## The biaxial strain in the (111) plane that gives BaB6 (Pm-3m) a chosen volume per atom

At what biaxial strain in the (111) plane does the volume per atom of BaB6 (Pm-3m) come to 11.200 Å³, within a tolerance of 0.040 Å³? Calculations with PBEsol in GPAW are used to find out. For this question the available runs cover -1.5, 0, +1.5 and +3 % only.

A first calculation at 0 % returns 10.930 Å³. So far the result is too low. It is known that stretching a crystal usually gives it more volume, so +1.5 % is the natural next step, and it gives 11.175 Å³. The result lies within the allowed deviation from the target, so the search ends after two runs.